## Choice of pressure for a target lattice parameter a of GaBN2 (R3m)

The aim is to find the pressure at which the lattice parameter a of GaBN2 (R3m) reaches 2.8243 Å, within 0.0040 Å. Calculations with LDA in CP2K 2026.2 are used. Only the settings 0, 5, 10 and 20 GPa are accessible to the calculations.

A first run at 0 GPa gives 2.8664 Å.

The result so far is too high. The search continues on the side indicated by the fact that pressure usually shortens the lattice parameters, with 10 GPa giving 2.8260 Å. At 10 GPa, with 2.8260 Å, the target is met. In total, two runs were needed.